The question was which of 14 crystals of three elements had a Fermi velocity of 12.16 ×10⁵ m/s, within 0.30 ×10⁵ m/s. I calculated the Fermi velocity for one candidate at a time with r2SCAN in GPAW. The mean nearest-neighbour distance of each candidate was already known from earlier calculations:

```
candidate  structure  mean nearest-neighbour distance (Å)
ScZn2Au      Heusler                                 2.76
YCu2Pb       Heusler                                 2.91
BaAlSn         P-6m2                                 3.04
CuAg2Sn      Heusler                                 2.83
NbCo2Ir       P4/mmm                                 2.63
TlAuSe2        I-4m2                                 2.72
ZrAlPd2      Heusler                                 2.78
Hf2ZnSi       P4/mmm                                 2.84
LiIn2Pd      Heusler                                 2.84
ZrTaC2          R-3m                                 2.27
Cd2AsBr        P-6m2                                 2.86
InAg2Sn         Cmmm                                 3.09
NbMoC2          Pmm2                                 2.21
AlCu2Ru      Heusler                                 2.55
```

Among crystals of three elements, earlier results showed mean nearest-neighbour distance and Fermi velocity mostly rising together: a larger mean nearest-neighbour distance usually meant a higher Fermi velocity. This guided the choice. The search began with YCu2Pb, for which I got 9.08 ×10⁵ m/s. The result was below the target, so the next candidate needed a larger mean nearest-neighbour distance. I chose InAg2Sn (3.09 Å), which gave 11.97 ×10⁵ m/s. That was it: InAg2Sn came out at 11.97 ×10⁵ m/s, meeting the target of 12.16 ×10⁵ m/s. The search took two runs.